I want the biaxial strain in the (001) plane at which ZnCu2GeSe4 (I-42m) has a mean nearest-neighbour distance of 2.381 Å, to within 0.001 Å. The runs are PBEsol calculations in the unnamed code. The settings available to me are -2, -1, 0, +1 and +2 %, and no others.

I start at +1 %, which gives 2.392 Å.

The value so far is too high. Since stretching a crystal usually moves its atoms apart, I moved to −1 %, which gives 2.381 Å.

That is within the tolerance, so I stop here after two runs.